This part searches for a value of the share of N replaced by S that brings the maximum gap near the Fermi level of SiGeN2O (P2_1) to 1.53 eV. Results within 0.10 eV count as a match. The method is PBEsol, and the program is Quantum ESPRESSO. We were limited to runs at 0, 8.33, 12.5 and 25 %.

I started at 8.33 %. This gives 1.90 eV. This is too high. One result is not enough to tell which way to change the setting. I therefore tried 12.5 %, which gives 1.60 eV. This value is close enough to 1.53 eV. No further runs are needed.